Cd5SeS4 (Imm2): finding the share of Cd replaced by Zn that gives a chosen volume per atom

The question is which share of Cd replaced by Zn gives Cd5SeS4 (Imm2) a volume per atom of 22.5 Å³, to within 0.3 Å³. I answered it with r2SCAN calculations in VASP. Runs are only available at 0, 20, 60, 80 and 100 %.

The first run, at 0 %, gives 26.1 Å³. The value from the first run, at the edge of the available settings, is too high. That leaves one direction only, and 60 % gives 22.4 Å³. That is close enough, so the search stops after two runs. Between the runs, exactly 22.5 Å³ corresponds to about 58.4 % by interpolation.